Finding the biaxial strain in the (001) plane that gives Sr2TiSnO6 (Fm-3m) a chosen band gap

This section looks for the biaxial strain in the (001) plane at which Sr2TiSnO6 (Fm-3m) has a band gap of 3.21 eV. A deviation of 0.01 eV is allowed. The calculations use revTPSS in VASP 6.6.1. Before these calculations, all structures were relaxed with PBEsol. The calculations can only be done at -2, -1, 0, +1 and +2 %.

The first calculation is at 0 %. The result is 3.31 eV. This is too high. One result is not enough to tell which way to change the setting. I therefore tried +1 %, which gives 3.21 eV. The result matches 3.21 eV within the tolerance. So the search stops after two runs.